Finding the strain along [0001] under uniaxial stress at which CuPt (R-3m) reaches a set volume per atom

This search looks for the strain along [0001] under uniaxial stress at which the volume per atom of CuPt (R-3m) equals 14.11 Å³ within 0.01 Å³. Each run is a PBE calculation in GPAW. Only the following settings can be used for a run: -1, 0, +1 and +2 %.

The first run, at 0 %, gives 14.05 Å³. The value so far is too low. Since stretching a crystal usually gives it more volume, I moved to +2 %, which gave 14.19 Å³.

A straight line through the last two runs reaches the target at about +0.9 %. The nearest available setting is +1 %, which gives 14.11 Å³. This result is close enough to the target of 14.11 Å³, and I end the search after three runs.